**Finding the strain along [0001] under uniaxial stress that sets the density of Si4SnC5 (P3m1)**

The density of Si4SnC5 (P3m1) should come to 4.308 g/cm³, give or take 0.006 g/cm³. We vary the strain along [0001] under uniaxial stress and compute the density with PBEsol in Quantum ESPRESSO 7.5. The search is limited to -2, -1, 0, +1 and +2 %. Runs at other settings are not possible.

Starting at 0 % yields 4.242 g/cm³.

Because stretching a crystal usually lowers its density, a result that is too low calls for a move toward -1 %. That run gives 4.274 g/cm³.

The linear estimate is about -2.1 %. We use -2 %, the nearest setting, and obtain 4.308 g/cm³.

That is close enough to 4.308 g/cm³. The search stops after three runs.

The following table gives every run in sequence.

```
strain (%)	density (g/cm³)
0	4.242
-1	4.274
-2	4.308
```